# Searching among crystals that contain niobium for a given shear modulus

Which of 13 crystals that contain niobium reaches a shear modulus of 68 GPa, within 5 GPa? To answer this, the shear modulus is calculated with PET-OMAD-S in UPET 0.3.1, one candidate after another.

As a starting point, the table below collects the formation energy of each candidate, as obtained in earlier calculations.

| candidate | structure | formation energy (eV/atom) |
|---|---|---|
| Ti6TaNb5Al12 | I4mm | -0.333 |
| Nb4W2C3 | C2/m | -0.387 |
| Nb2VB6 | R-3m | -0.759 |
| Nb2Mo | CdI2 type | -0.063 |
| Ta2Nb4AsP5 | Imm2 | -1.014 |
| TaNb2V3N6 | Amm2 | -1.280 |
| TiNbIr6 | P-6m2 | -0.661 |
| NbWMo2 | Pm | -0.063 |
| HfNb2 | P-3m1 | 0.075 |
| Nb6GaSb | P-4m2 | -0.265 |
| Ta3NbC4 | Pm-3m | -0.676 |
| Nb3CN2 | C2/m | -1.020 |
| Ti3NbSi4 | Pm | -0.823 |

For crystals that contain niobium, earlier results indicate that a higher formation energy mostly comes with a lower shear modulus. This relation is used to direct the search.

1. The search begins with TaNb2V3N6, whose shear modulus comes out as 182 GPa.
2. With the value too high, the next choice is Nb4W2C3, which has a higher formation energy of -0.387 eV/atom and gives 69 GPa.

This crystal thus meets the target of 68 GPa, which concludes the search.